# Selecting one of the platinum-doped crystals by its substitution energy

Target: a substitution energy of 1.978 eV ± 0.200 eV. Candidates: 9 platinum-doped crystals. Method: PBEsol, the unnamed code, one candidate per run.

Earlier calculations give the following values of distance to the site's neighbours for the candidates.

| candidate | crystal structure | defect | mean distance to neighbours (Å) |
|---|---|---|---|
| IrGe4 | P3_121 | Pt-doped, cell of 30 atoms | 2.596 |
| HfTiIr2Si4 | Pm | Pt-doped, cell of 32 atoms | 2.669 |
| GaNiPdAs | Pmn2_1 | Pt-doped, cell of 32 atoms | 2.663 |
| Cu2ZnSnS4 | I-42m | Pt-doped, cell of 32 atoms | 2.324 |
| ThNi2 | cubic Laves | Pt-doped, cell of 24 atoms | 2.614 |
| Ni2SiO4 | spinel | Pt-doped, cell of 28 atoms | 2.211 |
| LiNbO3 | R3c | Pt-doped, cell of 70 atoms | 2.303 |
| MgCo2 | P6_3/mmc | Pt-doped, cell of 36 atoms | 2.505 |
| ThPd | Pnma | Pt-doped, cell of 32 atoms | 3.013 |

The choice is guided by earlier results for platinum-doped crystals: in most of them, a larger distance to the site's neighbours is accompanied by a lower substitution energy.

The search starts with Pt-doped LiNbO3, which gives 6.963 eV.

The result exceeds the target. The next candidate therefore has a larger distance to the site's neighbours: Pt-doped HfTiIr2Si4 (2.669 Å), which gives −0.087 eV.

Linear estimate from the last two results: a distance to the site's neighbours of about 2.562 Å. The closest candidate left is Pt-doped IrGe4, at 2.596 Å, which gives −0.019 eV.

Since the value lies below the target, Pt-doped Cu2ZnSnS4 is chosen for its smaller distance to the site's neighbours of 2.324 Å. Its result is 2.017 eV.

This crystal is therefore the one sought, and no further candidates are examined.